Rb2K3Cl5 (C2/m): the biaxial strain in the (001) plane that gives a minimum direct gap of 5.156 eV within 0.007 eV is sought. Each run uses PBEsol in GPAW. Runs are possible only at -2, -1, 0, +1 and +2 %.

Run 1: 0 %, result 5.130 eV.

The value is below target. To find the direction, a second run at +2 % gives 5.010 eV.

Wrong direction. Switching to −1 % gives 5.160 eV.

Close enough to the target of 5.156 eV. Search finished.